This experiment determines, with PBE+D3(BJ) in GPAW, the biaxial strain in the (0001) plane at which GaS (P6_3/mmc) has a minimum direct gap within 0.1 eV of 1.6 eV. Calculations can be carried out at the following settings only: 0, +1.5, +3 and +4.5 %.

First setting: +3 %. Result: 0.9 eV. This is too low. As the direction is not yet known, a second run is made at +4.5 %, giving 0.6 eV. Estimate (straight line through the last two runs): about −0.5 %. Next run at 0 %, nearest available. Result: 1.6 eV. This meets the target of 1.6 eV within the tolerance, and the search stops here.

For reference, the complete set of runs is given below in the order of execution.

```
strain (%),minimum direct gap (eV)
3,0.9
4.5,0.6
0,1.6
```